Which of these 10 films that contain bromine has an ionisation energy of 6.20 eV, within 0.08 eV? We'll check them one by one, using PBE0@PBE in GPAW 26.7.0. We didn't relax the structures in this step. They'd been relaxed with r2SCAN before.

Each candidate has a known band gap from earlier calculations. They are listed below.

```
candidate       crystal structure    film  band gap (eV)
RbBr(110)               rock salt  12.4 Å           5.58
K2HBrO(100)                P2_1/m  19.0 Å           5.70
RbBrO3(11-20)                 R3m   9.2 Å           6.58
PbSbS2Br(100)                C2/m  13.7 Å           2.39
BaBr2(001)                   Pnma   4.9 Å           6.96
Rb2SnBr6(111)               Fm-3m  18.4 Å           3.22
CsCaBr3(10-10)           P6_3/mmc   6.7 Å           6.63
Cs2SnBr6(111)               Fm-3m  18.7 Å           3.36
CsCdBr3(10-10)           P6_3/mmc   6.6 Å           5.11
Na3BrCl2(110)              I4/mmm  11.4 Å           6.66
```

We look at earlier results for films that contain bromine. Those with a larger band gap mostly show a higher ionisation energy. So we choose with that in mind. Let's begin with RbBrO3(11-20). We get 8.12 eV. Above target. Next is PbSbS2Br(100), whose band gap is smaller, at 2.39 eV. We get 6.19 eV. This crystal fits. The search ends here.